**Search among crystals of three elements for a target band gap**

The band gap is calculated with AM05 in SIESTA for one candidate at a time, until one of 13 crystals of three elements gives 1.30 eV within 0.20 eV. Relaxation of the crystal structures had been carried out with PBE in advance. The following table gives the mean atomic mass of each candidate, known in advance.

| candidate | structure | mean atomic mass (u) |
|---|---|---|
| Zr2CN | P4/mmm | 52.12 |
| LaLuO3 | I4/mcm | 72.38 |
| Mn2Hg2N | Cmmm | 105.01 |
| ZrHfO4 | P-4m2 | 55.62 |
| MnInPt | P6_3/mmc | 121.61 |
| Al5As3P2 | R3m | 42.16 |
| Pd3GePb2 | R-3m | 134.38 |
| MnGaCo2 | Heusler | 60.63 |
| CsMgCl3 | P6_3/mmc | 52.71 |
| LuYO3 | P3m1 | 62.37 |
| Ga5SbAs4 | R3m | 77.01 |
| Rb2Sn2O3 | R-3m | 65.19 |
| ZnSiO3 | C2/m | 28.29 |

Earlier results for crystals of three elements show that those with a higher mean atomic mass mostly have a smaller band gap. This is used to guide the choice of candidates.

MnGaCo2 is calculated first, giving 0.00 eV. Too low. A lower mean atomic mass is chosen next, that of Al5As3P2 (42.16 u), which yields 1.33 eV. This crystal is therefore the one that was sought, and the search ends.